### Search over biaxial strain in the (010) plane for a chosen band gap of ZnGeN2 (Pna2_1)

This search determined the biaxial strain in the (010) plane at which the band gap of ZnGeN2 (Pna2_1) equalled 1.53 eV within 0.02 eV, using PBE in SIESTA. Calculations could be carried out only at -2.4, -1.2, 0, +1.2 and +2.4 %.

The run at 0 % came first and gave 1.84 eV. With the result too high and no direction yet known, the next run was placed at -1.2 %. It gave 1.94 eV.

A straight line through the last two runs reached the target at about +3.7 %. The nearest available setting, +2.4 %, gave 1.53 eV. The target of 1.53 eV was thereby met within the tolerance, and the search ended after three runs.